### Tuning the volume per atom of Lu2S3 (R-3c) by varying the strain along [11-20] under uniaxial stress

The task is to find the strain along [11-20] under uniaxial stress at which Lu2S3 (R-3c) has a volume per atom of 23.053 Å³, within 0.010 Å³. For this, calculations are made with PBEsol in VASP. For this question, the settings at which runs can be carried out are -2, -1, 0, +1 and +2 %, and no others.

At 0 %, the first run gives 23.121 Å³.

So far the result is too high. It is known that stretching a crystal usually gives it more volume. Accordingly, -2 % is tried next, and 22.994 Å³ is obtained.

If a straight line is drawn through the last two results, the target is reached at about -1.1 %. The run is made at the nearest available setting, -1 %, and gives 23.059 Å³.

The required accuracy has been reached, and the search is finished with three runs.